Selecting from crystals of space group Cm that contain phosphorus by estimated Vickers hardness

Runs with PET-MAD-S 1.6 in UPET 0.3.1 are used to find a crystal with an estimated Vickers hardness of 4.49 GPa, within 0.20 GPa. There are 13 crystals of space group Cm that contain phosphorus to choose from, and they are calculated one at a time. The following table gives the formation energy of each candidate. The values come from earlier calculations.

```
candidate      formation energy (eV/atom)
GaIn3P4                           -0.3929
Al5SbAs3P                         -0.5407
Al6As3P2N                         -0.6411
Al7Ga2As6P3                       -0.6049
B8PN7                             -1.0065
AlGa3Sb3P                         -0.2742
AlInSbP                           -0.3340
In5SbAs3P                         -0.3348
Al5In2Sb4AsP2                     -0.3463
Al2GaIn2P5                        -0.5356
Al2InAsP2                         -0.5804
Ga5BP6                            -0.4364
Ga5SbAs3P                         -0.3954
```

The choice of candidates is guided by earlier results. For crystals of space group Cm that contain phosphorus, those with a higher formation energy mostly have a lower estimated Vickers hardness.

Ga5SbAs3P is calculated first. It gives 6.09 GPa.

The result is too high. So the search turns to a higher formation energy. The choice is Al5In2Sb4AsP2, at -0.3463 eV/atom. Its result is 4.61 GPa.

The tolerance is met. The search ends after two runs.